For Ti3Cu2P6TeO24 (R3), we search for the biaxial strain in the (0001) plane that gives a band gap of 0.618 eV, within 0.007 eV, using PBEsol as implemented in the unnamed code. We compute this quantity only at -1.5, 0, +1.5 and +3 %.

We start at 0 % and obtain 0.642 eV. This lies above the target, and one point cannot show how the value changes, so a second run follows at +1.5 %. It gives 0.706 eV. Going to the other side, to -1.5 %, gives 0.622 eV, as the previous step moved the wrong way. This run satisfies the tolerance and completes the search.